Which pressure brings PbF4 (I4/mmm) to the wanted lattice parameter a

To find the pressure at which the lattice parameter a of PbF4 (I4/mmm) comes to 4.331 Å (within 0.005 Å), I did a series of vdW-DF-cx calculations with SIESTA 5.4.2. Only 0, 2, 4 and 8 GPa are available as settings for these runs.

I started at 0 GPa, which gave 4.388 Å. With the current value too high, and given that pressure usually shortens the lattice parameters, the sensible next step was 2 GPa. It produced 4.358 Å. A linear estimate from the last two runs gives about 3.8 GPa. Running at 4 GPa, the nearest setting available, gave 4.333 Å. With that, the target of 4.331 Å is met within the tolerance, and the search is done.